Finding a crystal with the required density of states near the Fermi level among crystals that contain tungsten

We seek, among 12 crystals that contain tungsten, one with a density of states near the Fermi level of 0.166 states/eV per atom (tolerance 0.020 states/eV per atom). Candidates are calculated one by one with LDA in SIESTA. All structures were first relaxed using PBEsol. Each candidate's mean atomic mass is already available and is listed here.

| candidate | mean atomic mass (u) |
|---|---|
| NiW2B2 (Immm) | 90 |
| Nb7W (I4/mmm) | 104 |
| ZrWN2 (P-6m2) | 76 |
| NbWMo2 (Cmmm) | 117 |
| WMo (Cmmm) | 140 |
| TaWSi2Ge2 (P4/mmm) | 94 |
| ZrW3Si4 (Pmm2) | 94 |
| WN (wurtzite) | 99 |
| VWSe4 (Cmmm) | 92 |
| TaWSe4 (Cmmm) | 113 |
| WB2 (R-3m) | 68 |
| Ta3W2C5 (R-3m) | 97 |

We are guided by earlier results for crystals that contain tungsten: where the mean atomic mass is higher, the density of states near the Fermi level is mostly higher as well.

First, TaWSi2Ge2: 0.247 states/eV per atom. The result is too high, so a crystal with a lower mean atomic mass comes next: NiW2B2, with a mean atomic mass of 90 u. It gives 0.306 states/eV per atom. Contrary to the rule of thumb, NiW2B2 took the result further from the target. The mean atomic mass alone does not decide the matter, and we go on. Since the value exceeds the target, we choose a lower mean atomic mass: ZrWN2 (76 u), which gives 0.171 states/eV per atom. This crystal therefore meets the requirement, which ends the search.